Our aim was to tune the share of Al replaced by Ta until the Young's modulus of AlB2 (P6/mmm) came within 10.0 GPa of 435.4 GPa. All runs were done in Quantum ESPRESSO 7.5 with PBEsol. The calculations could be done at 0, 33.3, 66.7 and 100 % only.

The first run, at 33.3 %, gives 358.5 GPa. That falls short of the target. To find out which direction helps, we made a second run at 0 % and got 305.0 GPa. Drawing a straight line through the last two results puts the target near 81 %, so we ran the closest available setting, 66.7 %, and got 429.9 GPa. This meets the target of 435.4 GPa within the tolerance, which ends the search.